Finding a crystal with a chosen density of states near the Fermi level among films with (001) faces that contain germanium

The task is to find a crystal with a density of states near the Fermi level of 0.61 states/eV per atom among 11 films with (001) faces that contain germanium. A result within 0.02 states/eV per atom counts. We run PBE in Quantum ESPRESSO, one candidate at a time.

The table below lists the mean nearest-neighbour distance for each candidate. These values come from earlier calculations.

| candidate | crystal structure | film | mean nearest-neighbour distance (Å) |
|---|---|---|---|
| Ta2NbSi3Ge3(001) | C2 | 20.1 Å | 2.61 |
| RhGe(001) | – | 10 Å, Ge at the surface | 2.47 |
| Ta3Si4Ge2(001) | C2 | 6.7 Å | 2.61 |
| TiGe2(001) | Fddd | 8.8 Å | 2.62 |
| WSiGe(001) | Cmcm | 11.6 Å | 2.57 |
| Rh3Ge2Sb(001) | – | 10 Å, Sb at the surface | 2.50 |
| Ni2SiGe(001) | P2_1/m | 17.3 Å | 2.31 |
| Ge(001) | Pm-3m | 8.1 Å | 2.65 |
| NiPdGe(001) | P4/nmm | 12.6 Å | 2.45 |
| Rh3Ge2As(001) | – | 10 Å, As at the surface | 2.47 |
| HfVGe(001) | – | 7 Å, Ge at the surface | 2.65 |

We can use a trend seen in films with (001) faces that contain germanium. Those with a larger mean nearest-neighbour distance mostly have a higher density of states near the Fermi level.

We start with RhGe(001). The result is 0.56 states/eV per atom. To bring the value up, the next candidate has a larger mean nearest-neighbour distance: Rh3Ge2Sb(001) (2.50 Å). The result is 0.51 states/eV per atom. With Rh3Ge2Sb(001), we got further from the target, not closer. The rule of thumb failed here. Other factors matter besides the mean nearest-neighbour distance. The search continues. With the result below the target, the search moved to WSiGe(001), whose mean nearest-neighbour distance is larger at 2.57 Å, and obtained 0.62 states/eV per atom. That does it. WSiGe(001) gives 0.62 states/eV per atom and meets the target of 0.61 states/eV per atom, after three runs.